Target: a minimum direct gap of 1.736 eV (tolerance 0.020 eV) for Si (diamond), adjusted through the thickness of a hydrogen-capped film with (111) faces. Method: PBE, GPAW. Calculations are available only at 6.3, 9.4, 12.5 and 15.7 Å.

Starting at 15.7 Å, the calculation gives 1.597 eV. An end setting was used first and its value is too low. Only one side is left to search, and 12.5 Å comes next, with 1.652 eV. The previous change moved the value toward the target without reaching it. Continuing in the same direction, the run at 9.4 Å gives 1.742 eV. This meets the target within the tolerance, so the search terminates.